We look for the biaxial strain in the (0001) plane at which the strain normal to the plane of Sn5Se7S3 (P3m1) reaches -3.96 %, within 0.30 %, and answer this with rev-vdW-DF2 calculations in VASP 6.6.1. We restrict the search to -3, -1.5, +1.5 and +3 %, since the setup allows runs at these settings only.

The first run, at +1.5 %, gives -1.80 %. The current value is too high, and a crystal that is stretched in a plane usually gets thinner across it. The next run therefore uses +3 % and returns -3.85 %. This is within the tolerance, so the search ends.